## Finding the share of Se replaced by Te at which Nb2W2Se3S5 (Pm) attains a target lattice parameter c

Calculations with VASP at the PBE+D3(BJ) level were used to find the share of Se replaced by Te for which the lattice parameter c of Nb2W2Se3S5 (Pm) lies within 0.0500 Å of 13.0015 Å. I could run the calculations only at the following settings: 0, 33.3, 66.7 and 100 %.

The first run, at 100 %, gave 13.3086 Å.
Since the first result, taken at the outermost setting, was too high, only one direction was left to explore. The next run used 33.3 % and returned 12.8329 Å.
A linear estimate from the last two results puts the target near 57 %. I used the closest available setting, 66.7 %, which gave 12.9961 Å.
This is within the tolerance, so the search ended there after three runs.